The target is a density of 4.964 g/cm³ with a tolerance of 0.200 g/cm³, among 10 crystals that contain hafnium. Calculations use r2SCAN+D3(BJ) in VASP, one candidate at a time. The mean atomic mass of each candidate is known in advance and given below.

| candidate | structure | mean atomic mass (u) |
|---|---|---|
| HfSnCl8 | P2 | 58.08 |
| HfS2 | CdI2 type | 80.87 |
| HfSnCl8 | P-1 | 58.08 |
| ZrHf2TiSe6S2 | Cm | 86.17 |
| HfCl4 | P2/c | 64.06 |
| Zr2Hf3S10 | C2/m | 69.23 |
| Hf2Se3S | Pm | 104.33 |
| HfPt2TeSe5 | Cm | 121.23 |
| ZrHfS4 | P-3m1 | 66.33 |
| HfTaSnTe6 | P3m1 | 138.19 |

Among crystals that contain hafnium, a higher mean atomic mass has mostly gone with a higher density in earlier results, and the search uses this.

HfPt2TeSe5 is calculated first and gives 8.490 g/cm³. The result lies above the target. A crystal with a lower mean atomic mass comes next, HfCl4 (64.06 u), and gives 3.963 g/cm³. A straight line through the two latest results reaches the target at a mean atomic mass near 76.70 u. HfS2 has the closest mean atomic mass of the remaining crystals, 80.87 u, and yields 6.054 g/cm³. A linear estimate from the last two results places the target near a mean atomic mass of 72.11 u. The closest candidate left is Zr2Hf3S10, at 69.23 u, which yields 5.135 g/cm³. This crystal is the match, and the search concludes.